To find a minimum direct gap of 1.16 eV, within 0.05 eV, among 10 crystals that contain indium, we evaluate the candidates one at a time with PBE in GPAW. The crystal structures rest on a relaxation with PBEsol, carried out before the present calculations. The following table gives the known mean atomic mass of all candidates.

| candidate | structure | mean atomic mass (u) |
|---|---|---|
| GaIn2P3 | I-4m2 | 65 |
| Al2In2BAs5 | Cm | 67 |
| GaInCu2Te4 | I-4 | 103 |
| GaInAsP | Pmm2 | 73 |
| Sc4InN5 | I4/m | 36 |
| AlGa2In3P6 | C2 | 58 |
| NbInGe2O6 | P4/mmm | 45 |
| ScAl2InN4 | P2/m | 34 |
| AlIn3N4 | Cm | 53 |
| In2Cd3GeO8 | Cm | 55 |

The choice follows a trend from earlier results for crystals that contain indium: those with a higher mean atomic mass mostly have a smaller minimum direct gap. For the first candidate, AlIn3N4, the calculation gives 0.44 eV. To raise the result, the next candidate is ScAl2InN4, whose mean atomic mass of 34 u is lower. It gives 1.96 eV. A straight line through the last two results puts the target at a mean atomic mass of about 44 u. Of the candidates left, NbInGe2O6 comes nearest with 45 u, and it gives 1.65 eV. After three runs, the search ends without a match. The results so far and the guiding rule place the wanted crystal at a mean atomic mass between 45 u and 53 u, yet none of the untried candidates falls in that range. The closest result belongs to NbInGe2O6, at 1.65 eV.